Target maximum zone-centre phonon frequency without LO shift for MgGeO3 (Cmcm): search over biaxial strain in the (100) plane

The aim is to find the biaxial strain in the (100) plane at which the maximum zone-centre phonon frequency without LO shift of MgGeO3 (Cmcm) reaches 712.9 cm⁻¹, within 2.0 cm⁻¹. This is determined by calculations with PBEsol in the unnamed plane-wave code. Runs can be performed at -1, -0.5, 0, +0.5 and +1 %, and at no other setting.

A first calculation at 0 % gives 725.4 cm⁻¹. The result exceeds the target. To establish the direction, a second run is made at +0.5 %. It gives 713.4 cm⁻¹. This meets the target within the tolerance. In total, two runs were needed.